Goal: find a crystal among 11 crystals of three elements with a band gap of 2.2 eV ± 0.1 eV. Each candidate gets its own PBEsol+D3 run in GPAW 26.7.0. Before these calculations, the structures had been relaxed with PBEsol. The candidates, with their mean atomic mass, which is known already:

| candidate | mean atomic mass (u) |
|---|---|
| Be4Te3Se (P-43m) | 62 |
| Ba3CaSi8 (Cmmm) | 56 |
| BaSi6N8 (Imm2) | 28 |
| Cd2SiO4 (Pbam) | 45 |
| ZnSnP2 (I-42d) | 62 |
| Ga2InBi3 (P3m1) | 147 |
| ZnHg5Te6 (P1) | 153 |
| MgCd2Te3 (P3m1) | 105 |
| MgZn2S3 (P3m1) | 42 |
| CaCuBi (P6_3mc) | 104 |
| ZnSO4 (F-43m) | 27 |

Past results on crystals of three elements point one way. A higher mean atomic mass usually comes with a smaller band gap, and that helps decide what to try. I started with Ga2InBi3, which gives a band gap of 0.0 eV. That's too low, so next is a crystal with a lower mean atomic mass: ZnSnP2, at 62 u. It gives 0.8 eV. Too low. Going to a lower mean atomic mass, I picked ZnSO4 (27 u), which gives 4.5 eV. The last two results, joined by a straight line, point to a mean atomic mass of about 49 u. Among the candidates left, Cd2SiO4 is nearest, with 45 u, and gives 1.0 eV. A straight line through the last two results puts the target at a mean atomic mass of about 39 u. Among the remaining candidates, MgZn2S3 comes nearest, at 42 u. It gives 2.2 eV. This crystal fits the target of 2.2 eV. The search ends here.